Calculations with r2SCAN in VASP are used to search 13 crystals of space group Cm for one whose band gap comes to 4.1 eV, allowing a deviation of 0.2 eV, with one candidate calculated at a time. Before these calculations were carried out, the crystal structures had been relaxed with a different method, PBE. The table below lists the candidates together with their mean atomic mass, which is already known.

| candidate | mean atomic mass (u) |
|---|---|
| Y3Sc2InN6 | 46.29 |
| Al3GaO6 | 24.67 |
| Sc2AlIn2BN6 | 36.78 |
| Al3GaIn2As6 | 69.15 |
| Ge2Sn2Te3Se | 105.56 |
| Ag2As2Te2SeS3 | 79.59 |
| ScInS3 | 51.19 |
| ScAl3N4 | 22.74 |
| MgZn2Cd3O6 | 49.02 |
| Ba2Ti2N3F3 | 46.94 |
| CsAgH4SO5 | 29.74 |
| GeSnTeS | 87.75 |
| TaNbN2 | 75.47 |

The choice of candidates is guided by earlier results for crystals of space group Cm, in which the band gap is mostly smaller where the mean atomic mass is higher.

Starting with GeSnTeS, the calculation gives a band gap of 0.6 eV. This falls short of the target, and the search therefore turns to a crystal with a lower mean atomic mass, namely CsAgH4SO5 (29.74 u). Its result is 3.4 eV. Because the value is below the target, ScAl3N4 is tried next, since its mean atomic mass of 22.74 u is lower. It returns 4.2 eV. This crystal is therefore the one that was sought, and the search ends here.